Our task is to locate the thickness of a film with (100) faces that brings the band gap of Rb2SiI5Br (I4mm) to 0.68 eV, within 0.04 eV, by means of PBEsol calculations in the unnamed code. The admissible settings for a run are 3.9, 7.9, 11.8 and 15.8 Å. No other values can be treated.

We begin at 15.8 Å, which yields 0.32 eV. The first run was placed at one end of the range of settings, and its result came out too low. Only settings on one side are left to try, so the search moves to 7.9 Å, which gives 0.69 eV. This lies within the tolerance of the target, and the search ends here after two runs.